For TaMoS4 (sheet), the aim is a density of states near the Fermi level of 0.49 states/eV per atom within 0.01 states/eV per atom. The share of S replaced by P is varied, and each setting is calculated with PBE in Quantum ESPRESSO 7.5. The available settings for this search are 0, 4.17, 6.25 and 12.5 %, so the answer has to be taken from these alone.

The initial setting is 12.5 %, and it gives 0.56 states/eV per atom.

Since the value from the first run is too high and that run already used the end of the range, every remaining candidate lies on one side. The next candidate, 4.17 %, gives 0.47 states/eV per atom.

A straight line through the last two runs reaches the target at about 6.0 %. The nearest available setting is 6.25 %, which gives 0.49 states/eV per atom.

This is within the tolerance, and the search ends with three runs in total.